**Matching a target maximum zone-centre phonon frequency without LO shift within crystals that contain tellurium**

Which of 10 crystals that contain tellurium comes to a maximum zone-centre phonon frequency without LO shift of 159.99 cm⁻¹, give or take 9.00 cm⁻¹? To find out, MACE-MPA-0+D3(BJ) calculations in MACE are run for one candidate at a time. Earlier calculations give the mean nearest-neighbour distance of each candidate, as listed in the table below.

```
candidate,mean nearest-neighbour distance (Å)
Mg2In2Te2S3 (P-3m1),2.5666
CdTe (wurtzite),2.8350
ScSb3Te2Se4 (R3m),2.8471
BiSb3Te5Se (R3m),3.0255
Bi2Te2S (R3m),2.9727
Bi3SbTe6 (R-3m),3.0727
Sb3AsTe5Se (Cm),2.8147
Bi3Sb3Te5Se4 (Cm),2.9647
AlCd2AgTe4 (I-42m),2.7005
MgBeCd2Te4 (Cm),2.6227
```

Among crystals that contain tellurium, a larger mean nearest-neighbour distance has generally gone together with a lower maximum zone-centre phonon frequency without LO shift in earlier results, which helps to decide which candidate to try.

The crystal MgBeCd2Te4 comes first, and its maximum zone-centre phonon frequency without LO shift turns out to be 456.26 cm⁻¹.

The value is too high, which points to a larger mean nearest-neighbour distance. The next choice, BiSb3Te5Se at 3.0255 Å, yields 181.18 cm⁻¹.

A straight line through the last two results puts the target at a mean nearest-neighbour distance of about 3.0565 Å. Of the candidates left, Bi3SbTe6 comes nearest, at 3.0727 Å, and gives 162.53 cm⁻¹.

With this the result falls inside the tolerance, which identifies the crystal that was looked for.